# Lattice parameter a of CsCdCl3 (cubic perovskite) as a function of pressure

At which pressure does the lattice parameter a of CsCdCl3 (cubic perovskite) reach 5.2532 Å, within 0.0040 Å? We answer this with calculations using PET-OMat-S in UPET 0.3.1. For this question, the set of allowed settings is fixed: 0, 0.5, 1 and 1.5 GPa.

Run 1 is at 0 GPa and gives 5.3307 Å. At this point the result is too high. It is known that pressure usually shortens the lattice parameters. Applying this, the next setting is 0.5 GPa, and the run gives 5.3018 Å.

A straight line through the last two runs reaches the target at about 1.34 GPa. The nearest available setting is 1.5 GPa, and it gives 5.2513 Å. This is within the tolerance, so the search ends.